For CuPt (R-3m), the biaxial strain in the (0001) plane is sought at which the mean nearest-neighbour distance equals 2.681 Å to within 0.002 Å. The runs are done with MEAM in LAMMPS 22 Jul 2025. Runs are available only at -0.5, 0, +0.5 and +1 %.

Starting at -0.5 % gives a value of 2.655 Å. It is known that stretching a crystal usually moves its atoms apart. The value so far being too low, +0.5 % was chosen next and gave 2.682 Å. After two runs, the setting +0.5 % gives 2.682 Å, which meets the target of 2.681 Å. Exactly 2.681 Å would follow at about +0.463 %, by interpolation between the runs.